**A screen of films with (100) faces for a target work function**

Using PBE in GPAW, we went through 10 films with (100) faces one candidate at a time, looking for one with a work function of 4.69 eV, within 0.04 eV. Earlier calculations give the mean nearest-neighbour distance for every candidate, as summarised in the following table.

| candidate | crystal structure | film | mean nearest-neighbour distance (Å) |
|---|---|---|---|
| TiMoSi2Ge2(100) | C2 | 6.3 Å | 2.56 |
| TaWSi4(100) | C2/m | 16.0 Å | 2.61 |
| TiW(100) | P2_1/m | 8.2 Å | 2.64 |
| Rb2PtS2(100) | Immm | 3.7 Å | 2.63 |
| VWSi4(100) | C2/m | 15.7 Å | 2.55 |
| RhGe(100) | Pnma | 11.4 Å | 2.47 |
| GaSn(100) | – | 11 Å, Sn at the surface | 2.89 |
| WMo(100) | Cmmm | 9.5 Å | 2.66 |
| PdPtSi2(100) | Pmn2_1 | 5.3 Å | 2.41 |
| Cu2AgAuSn2(100) | I4mm | 8.4 Å | 2.67 |

In earlier results for films with (100) faces, candidates with a larger mean nearest-neighbour distance mostly had a smaller work function, so we let the mean nearest-neighbour distance steer the search.

The first candidate is TiMoSi2Ge2(100), with a work function of 4.33 eV. This is too low, so we turn to a crystal with a smaller mean nearest-neighbour distance: RhGe(100), whose mean nearest-neighbour distance is 2.47 Å. It gives 4.54 eV. A straight line through the last two results puts the target at a mean nearest-neighbour distance of about 2.41 Å. Of the candidates left, PdPtSi2(100) comes nearest, with 2.41 Å, and it gives 4.69 eV. That result lies within the tolerance, which makes this crystal the one sought. The search took three runs in total.